The aim here is to find the pressure at which the density of Mg2TeS (P4/mmm) reaches 4.330 g/cm³ within 0.020 g/cm³, using r2SCAN calculations in VASP. Runs are available at 0, 2, 4 and 8 GPa and at no other settings, which means the setting in question can only be one of these.

The search begins at 0 GPa, where the result is 3.903 g/cm³. It is known that pressure raises the density. With the current value too low, this pointed the search toward 2 GPa, and the run there gave 4.024 g/cm³. A straight line through the last two runs reaches the target at about 7.1 GPa, so the nearest available setting, 8 GPa, is taken next and gives 4.335 g/cm³. This lies within the tolerance, so the search ends here after three runs.